The question is at which pressure the elastic constant C12 of AlN (wurtzite) comes to 197.2 GPa, within 4.0 GPa. The runs use PBEsol in Quantum ESPRESSO. Only the settings 0, 5, 10, 15 and 20 GPa can be computed.

The search starts at 0 GPa. The result is 137.3 GPa. The first run used a setting at one end of the range. Its value was too low. Only settings on one side remain. The next run uses 5 GPa. It gives 158.0 GPa. Drawing a straight line through the last two results points to about 14.5 GPa. The next run is at 15 GPa, the nearest possible. It gives 198.9 GPa. This matches 197.2 GPa within the tolerance. The search stops after three runs.